Screening films with (010) faces for a given minimum direct gap

Among 10 films with (010) faces, we look for one whose minimum direct gap is 0.85 eV, to within 0.07 eV. Each candidate is calculated separately with PBE, using VASP 6.6.1.

The table below summarizes the mean nearest-neighbour distance of each candidate, taken from earlier calculations.

```
candidate	crystal structure	film	mean nearest-neighbour distance (Å)
TiSnO4(010)	Cmmm	10.1 Å	1.9843
YSc2In2N5(010)	Imm2	7.0 Å	2.2778
BiSb3Te5Se(010)	Cm	6.4 Å	2.8407
ZrSiN2O(010)	Cc	11.5 Å	1.7278
Ca4AsPI2(010)	C2/m	8.7 Å	2.9025
MgSiSb2(010)	Pna2_1	9.0 Å	2.6291
ZrTiO4(010)	P2_12_12	5.1 Å	1.8753
AlGa2P2N(010)	Cm	5.5 Å	2.0562
In3AsPN(010)	Cm	8.1 Å	2.3005
Sc2AlIn2N5(010)	Imm2	6.9 Å	2.1992
```

The choice is guided by what earlier results show for films with (010) faces. Within this group, a larger mean nearest-neighbour distance mostly comes with a smaller minimum direct gap.

1. For AlGa2P2N(010), the first crystal we calculate, the minimum direct gap is 1.01 eV.
2. The result is above the target. We therefore choose a candidate with a larger mean nearest-neighbour distance, namely Sc2AlIn2N5(010) at 2.1992 Å, and obtain 0.93 eV.
3. From a linear estimate based on the last two runs, the target should lie at a mean nearest-neighbour distance near 2.3422 Å. The closest candidate left is In3AsPN(010), with 2.3005 Å. Its result is 0.87 eV.

With this, the target of 0.85 eV is met, and the search among the crystals ends.